## Tuning PdTe2 (CdI2 type) to a target lattice parameter c by way of the share of Pd replaced by Pt

This search looks for the share of Pd replaced by Pt that brings the lattice parameter c of PdTe2 (CdI2 type) to 4.95 Å, within 0.01 Å, using PET-OMAD-S in UPET. Runs are possible only at 0, 33.3, 66.7 and 100 %.

First run at 66.7 % gives 5.00 Å. Too high, with no direction known from one run. Second run at 100 %: 5.18 Å.

The last step went the wrong way, so the next run is at 0 %, on the other side. It gives 4.91 Å. The results at 0 % and 66.7 % bracket the target. A run at 33.3 %, in between, gives 4.95 Å. The search ends with this run, as the result lies within the tolerance.

The runs, in the sequence they were carried out:

```
share replaced (%)	c (Å)
66.7	5.00
100	5.18
0	4.91
33.3	4.95
```